This search finds the biaxial strain in the (001) plane that brings the in-plane stress of TaNbCo6 (P4/mmm) to -2.68 GPa, with a tolerance of 0.50 GPa. All runs were done with MACE-MPA-0 in MACE. Keep in mind that the calculations are available at -1.6, -0.8, +0.8 and +1.6 % and at no other settings.

At +0.8 %, the result is 2.52 GPa. The current value is too high, and more stretching needs more tensile stress. This points to -0.8 % as the next setting. The run gives -2.77 GPa. This falls inside the tolerance, so no further runs are needed. In total the search took two runs. Exactly -2.68 GPa corresponds, by interpolation between the runs, to about -0.773 %.